The goal is a mean nearest-neighbour distance of 1.9148 Å for Al2GaInO6 (R3), within 0.0008 Å. We look for the pressure that gives it. The runs use PBEsol in Quantum ESPRESSO. Nothing between the listed points is computed. The available settings are 0, 2, 4 and 6 GPa.

We start at 6 GPa. The result is 1.9046 Å. The value came out too low. What we know is that pressure usually brings the atoms closer together. So 4 GPa is the sensible next step. It gives 1.9097 Å.

From a straight line through the last two runs, the target sits at roughly 2.0 GPa. Running at 2 GPa, the closest option, gives 1.9150 Å. That is close enough to the target. The search took three runs.